# The minimum direct gap of crystals that contain silicon: a screening study

The task is to find, among 10 crystals that contain silicon, one with a minimum direct gap of 1.9 eV, within 0.2 eV. Candidates are calculated one after another with LDA in VASP 6.6.1. The mean nearest-neighbour distance of each candidate is known from earlier calculations and is listed in the table below.

| candidate | mean nearest-neighbour distance (Å) |
|---|---|
| Zr3SiO8 (Pmm2) | 1.92 |
| MgSiO3 (C2/c) | 1.69 |
| SiC (R-3m) | 1.74 |
| Zr2TiSiO8 (Pmm2) | 1.88 |
| ZnCu2SiS4 (I-42m) | 2.19 |
| ZrHf2SiO8 (Pmm2) | 1.97 |
| Si7C (I-42m) | 2.08 |
| MgSiP2 (I-42d) | 2.31 |
| SiO2 (P6_222) | 1.61 |
| Hf3SiO8 (Pmm2) | 1.89 |

Among crystals that contain silicon, a larger mean nearest-neighbour distance has mostly gone with a smaller minimum direct gap in earlier results. This guides which candidate to try next.

We start with Si7C, which gives 0.3 eV. The value is too low. Zr2TiSiO8, whose mean nearest-neighbour distance is smaller at 1.88 Å, comes next and gives 2.3 eV. We next take Zr3SiO8, whose mean nearest-neighbour distance of 1.92 Å is closest to the linear estimate of 1.92 Å from the last two results. It gives 3.0 eV. This goes against the rule: Zr3SiO8 is further from the target, not closer. The mean nearest-neighbour distance evidently does not decide everything, and the search goes on. Since the result is above the target, the next candidate should have a larger mean nearest-neighbour distance. We choose ZrHf2SiO8 (1.97 Å), which gives 1.9 eV. This crystal therefore meets the target of 1.9 eV, and the search is complete.